## Determination of the strain along [1-100] under uniaxial stress yielding a specified minimum direct gap for CaSb2O6 (P-31m)

A minimum direct gap of 5.702 eV, within 0.010 eV, was sought for CaSb2O6 (P-31m) by varying the strain along [1-100] under uniaxial stress. All runs were performed with GLLB-SC in GPAW 26.7.0. Prior to these calculations, the structures were relaxed with PBEsol. The settings available for the runs are limited to 0, +0.75, +1.5 and +2.25 %.

Initially, a value of 5.845 eV was obtained at 0 %. Since the first run, at the outermost setting, gave too high a value, only one direction was left open. Accordingly, +1.5 % was examined next, and 5.702 eV was obtained. This result is within the tolerance, so the search was concluded.